The aim is to find the biaxial strain in the (0001) plane at which the band gap of AlGaO3 (R3c) reaches 4.26 eV, within 0.02 eV, using PBE calculations in GPAW. Before these calculations, all structures were relaxed with LDA. At present, the calculations can be carried out at -1, -0.5, 0, +0.5 and +1 % only.

Starting at +1 %, the calculation gives 4.09 eV.

Too low at the extreme setting means the remaining settings are all on one side. The next run uses 0 % and returns 4.26 eV.

That is close enough to 4.26 eV, and the search stops after two runs.